# Target lattice parameter c for GaAlP2 (P3m1): search over pressure

The aim is to find the pressure at which GaAlP2 (P3m1) has a lattice parameter c of 12.44 Å, to within 0.01 Å. Calculations use r2SCAN in VASP 6.6.1. The available runs cover 0, 2, 4, 6 and 8 GPa and no other settings.

We start at 8 GPa and obtain 12.38 Å. So far the result is too low. It is known that pressure usually shortens the lattice parameters. This points to 4 GPa as the next setting, which yields 12.52 Å. A linear estimate from the last two runs puts the target near 6.3 GPa. We run at 6 GPa, the closest available setting, and obtain 12.45 Å. That meets the target of 12.44 Å within the tolerance. The search ends after three runs.